# Finding a crystal with the wanted formation energy among crystals that contain aluminium

Among 9 crystals that contain aluminium, we look for one with a formation energy of -0.375 eV/atom, to within 0.040 eV/atom. Each candidate is calculated in turn, with PBEsol in VASP. We start from known values. Earlier calculations give the following mean nearest-neighbour distances:

```json
[
  {"candidate": "ScAl3B2N6", "structure": "Cm", "mean nearest-neighbour distance (Å)": 1.68},
  {"candidate": "Al4SbAs2P", "structure": "I-42m", "mean nearest-neighbour distance (Å)": 2.44},
  {"candidate": "Al5Ag2IrRu", "structure": "Pmm2", "mean nearest-neighbour distance (Å)": 2.52},
  {"candidate": "AlFeCo2", "structure": "Cmmm", "mean nearest-neighbour distance (Å)": 2.42},
  {"candidate": "La3ScAl2O9", "structure": "Cmmm", "mean nearest-neighbour distance (Å)": 2.03},
  {"candidate": "Al3Ni2Cu", "structure": "Cmmm", "mean nearest-neighbour distance (Å)": 2.48},
  {"candidate": "TiTa2Al9", "structure": "Fmmm", "mean nearest-neighbour distance (Å)": 2.69},
  {"candidate": "Al3Cd", "structure": "P-6m2", "mean nearest-neighbour distance (Å)": 2.85},
  {"candidate": "AlInSe3", "structure": "R32", "mean nearest-neighbour distance (Å)": 2.59}
]
```

For crystals that contain aluminium, earlier results suggest a simple rule: a larger mean nearest-neighbour distance mostly means a higher formation energy. We follow it here.

The first candidate is AlInSe3, and its formation energy comes out as -0.623 eV/atom. Below the target, so we choose TiTa2Al9, whose mean nearest-neighbour distance of 2.69 Å is larger, and obtain -0.357 eV/atom. That is within the tolerance, so the search is over.